Biaxial strain in the (110) plane needed for a chosen volume per atom in WO3 (ReO3 type)

At which biaxial strain in the (110) plane does the volume per atom of WO3 (ReO3 type) reach 13.563 Å³, within 0.030 Å³? We answer this with PBE calculations in VASP. Calculations exist for -3, -2, -1 and 0 % and for no other settings.

A first calculation at 0 % returns 14.094 Å³. Because stretching a crystal usually gives it more volume, a result that is too high calls for a move toward -1 %. That run gives 13.920 Å³. A linear estimate from the last two runs points to about -3.1 %. We run the nearest setting, -3 %, and get 13.572 Å³. The value is close enough. The search ends after three runs.